## Adjustment of strain along [11-20] under uniaxial stress to reach a prescribed minimum direct gap for AlN (wurtzite)

Sought is the strain along [11-20] under uniaxial stress at which AlN (wurtzite) has a minimum direct gap of 3.96 eV, within 0.01 eV. Calculations with PBE+D3(BJ) in CP2K 2026.2 are used. The crystal structures were relaxed with PBEsol before these calculations. The settings available for runs are limited to 0, +1, +2 and +3 %.

At 0 %, a value of 4.18 eV is obtained. With the end of the range already tried and found too high, the remaining settings all lay on one side. Of these, +2 % was chosen next. It gave 4.04 eV. A linear estimate from the last two runs puts the target near +3.1 %. At +3 %, the closest setting available, 3.96 eV is obtained. The target is met at +3 % with 3.96 eV. In all, three runs were made.